Dependence of the strain normal to the plane of ZnS (P6_3mc) on biaxial strain in the (0001) plane

Calculations with VASP at the PBE level are used to find the biaxial strain in the (0001) plane at which ZnS (P6_3mc) has a strain normal to the plane of -1.0 % ± 0.1 %. Runs exist for -1.6, -0.8, +0.8 and +1.6 % only. Other settings are not covered.

The first run, at +0.8 %, gives -0.5 %. Value so far: too high. Physically, a crystal that is stretched in a plane usually gets thinner across it. The search therefore moves to +1.6 %, with the result -1.0 %. That lies within the tolerance, so no further runs are made.